**Going through crystals that contain lutetium to hit a chosen entropy at 298 K**

Out of 13 crystals that contain lutetium, which one has an entropy at 298 K of 39.8 J/(K·mol of atoms), within 1.0 J/(K·mol of atoms)? We calculate entropy at 298 K one candidate at a time with PET-OMAD-S in UPET.

For guidance, this is the known mean atomic mass of each candidate:

| candidate | mean atomic mass (u) |
|---|---|
| LuMg3Sc2 (P-3m1) | 56.30 |
| RbLuSe2 (R-3m) | 104.59 |
| Lu2YB6 (R-3m) | 55.97 |
| LuYCo6B4 (P6/mmm) | 55.06 |
| Lu3TlC (Pm-3m) | 148.26 |
| LuIn3 (Cu3Au type) | 129.86 |
| LuYNi2Sb2 (P-4m2) | 104.13 |
| Lu3YNi4Sb4 (P-43m) | 111.30 |
| Lu2ZrB6 (R-3m) | 56.22 |
| LuTlSe2 (R-3m) | 134.32 |
| LuInPd2 (Heusler) | 125.66 |
| LuBO3 (R-3c) | 46.76 |
| LuN (rock salt) | 94.49 |

For crystals that contain lutetium, a higher mean atomic mass has mostly gone with a higher entropy at 298 K in earlier results, so that's a useful guide here.

We start with LuMg3Sc2, and its entropy at 298 K comes out at 35.4 J/(K·mol of atoms).

This is too low. A crystal with a higher mean atomic mass is next. This is LuN, with a mean atomic mass of 94.49 u. It gives 24.6 J/(K·mol of atoms).

So LuN took us further from the target, even though mean atomic mass said otherwise. Mean atomic mass is only a rough guide, and the search continues. Since the result is below the target, we pick Lu3TlC with its higher mean atomic mass of 148.26 u. That gives 39.8 J/(K·mol of atoms).

So the search stops here: this crystal is the one, found after three runs.